Among 16 crystals of two elements, we calculate the density of one candidate at a time with PET-MAD-S 1.6 in UPET, looking for one within 0.30 g/cm³ of 4.85 g/cm³. Here is the known mean atomic mass for each candidate:

\begin{tabular}{lr}
\hline
candidate & mean atomic mass (u) \\
\hline
Cu3Pt (C2/m) & 96.4 \\
Al3Ir (Cu3Au type) & 68.3 \\
Ga3Pt5 (Cmmm) & 148.1 \\
PtSi (P2\_13) & 111.6 \\
Si2Ge (P-3m1) & 42.9 \\
Ti5Si3 (P6\_3/mcm) & 40.4 \\
ScAs (rock salt) & 59.9 \\
NaSn3 (Cu3Au type) & 94.8 \\
HfCu (CsCl type) & 121.0 \\
Pd3Sn (Cu3Au type) & 109.5 \\
V4Ag5 (I4/mmm) & 82.6 \\
BaC2 (P6/mmm) & 53.8 \\
BaO (NiAs type) & 76.7 \\
Os2Si3 (Pbcn) & 92.9 \\
InAs (NiAs type) & 94.9 \\
In2Sn (C2/m) & 116.1 \\
\hline
\end{tabular}

For crystals of two elements, earlier results show that mean atomic mass and density tend to rise together: a higher mean atomic mass mostly means a higher density. We use this to pick the next candidate.

We start with Ga3Pt5, which comes out at 16.50 g/cm³.

That is too high, so the next pick has a lower mean atomic mass: ScAs, at 59.9 u. It gives 4.83 g/cm³.

That settles it: this crystal is the one we were after.